### Which biaxial strain in the (001) plane gives the wanted minimum direct gap for Zr3HfO8 (P-4m2)

This search looks for the biaxial strain in the (001) plane that gives Zr3HfO8 (P-4m2) a minimum direct gap of 5.252 eV. The tolerance is 0.020 eV. Each run uses G0W0@PBE in VASP. The structures used here come from an earlier relaxation with PBEsol. The search is limited to 0, +0.75, +1.5 and +2.25 %. Runs cannot be made at any other setting.

At 0 %, the first calculation gives 5.716 eV.

Run one sat at the edge of the available settings. It came out too high. The remaining candidates all lie on one side. Next is +1.5 %. Its value is 5.449 eV.

A straight line through the last two runs reaches the target at about +2.61 %. The nearest available setting is +2.25 %. It gives 5.265 eV.

That is close enough to 5.252 eV. No further runs are needed.